We look for the biaxial strain in the (010) plane that gives WAs2 (C2/m) a density of 11.24 g/cm³, to within 0.02 g/cm³. Each run is a PBEsol calculation in the unnamed code. Only a limited set of settings is available. It consists of -1.2, 0, +1.2 and +2.4 %.

First try: 0 %. This gives 11.07 g/cm³.

Here the result is too low. It is known that stretching a crystal usually lowers its density. Following this, we try -1.2 %. It yields 11.24 g/cm³.

At -1.2 %, the result of 11.24 g/cm³ meets the target. In total, two runs were made.